The candidates are 14 crystals of space group I4mm, and the target is a band gap of 1.488 eV, within 0.100 eV. Calculations with PBEsol in CP2K 2026.2 treat them one at a time.

Earlier calculations give the formation energy of each candidate, listed in the table below.

```
candidate    formation energy (eV/atom)
HfTiVN3                           -1.75
Ta3W4                              0.30
Al4CoNiPt2                        -0.76
TiTaNbC3                          -0.81
LaRhGe3                           -0.77
KLaTiO4                           -2.98
Cs2TeBr5Cl                        -1.30
LaTiAgO4                          -2.58
SrYGaO4                           -2.78
SrLi2TaNbO7                       -2.84
CaYGaO4                           -2.80
ZrTiPb2O6                         -2.48
ZrTiGe2O6                         -2.30
LaIrGe3                           -0.70
```

Among crystals of space group I4mm, a higher formation energy mostly goes with a smaller band gap, according to earlier results. The search uses this trend to pick the next candidate.

Al4CoNiPt2 comes first and gives 0.000 eV. A value that is too low calls for a lower formation energy, so HfTiVN3, whose formation energy is -1.75 eV/atom, is calculated next, giving 0.000 eV. With the result below the target, the search moves to a lower formation energy and takes KLaTiO4 (-2.98 eV/atom), which gives 1.940 eV. A linear estimate from the last two results places the target near a formation energy of -2.69 eV/atom. The closest remaining candidate is SrYGaO4 (-2.78 eV/atom), which yields 3.747 eV. The result for SrYGaO4 moved away from the target, against the rule of thumb, so the formation energy is not all that matters. The search continues. With the result above the target, the search moves to a higher formation energy and takes ZrTiGe2O6 (-2.30 eV/atom), which gives 1.516 eV. This is the crystal that matches 1.488 eV, found after five runs.